Calculations with LDA, carried out in PySCF, are used to find the biaxial strain in the (0001) plane that brings the minimum direct gap of Sc2InN3 (P-3m1) to 2.126 eV, within 0.007 eV. Of all possible settings, only 0, +1, +2 and +3 % are covered by calculations.

Starting at +3 % yields 2.143 eV.

Too high a value at the very first setting, which lies at one end of the range, leaves settings on one side only. Of these, +1 % is tried next and gives 2.104 eV.

A straight line through the last two runs reaches the target at about +2.1 %. The nearest available setting is +2 %, which gives 2.141 eV.

Between +1 % and +2 %, which are neighbours among the available settings, the result passes through 2.126 eV, yet neither run lands within the tolerance. The search ends with +2 % as the closest, at 2.141 eV. Interpolating linearly gives about +1.6 %.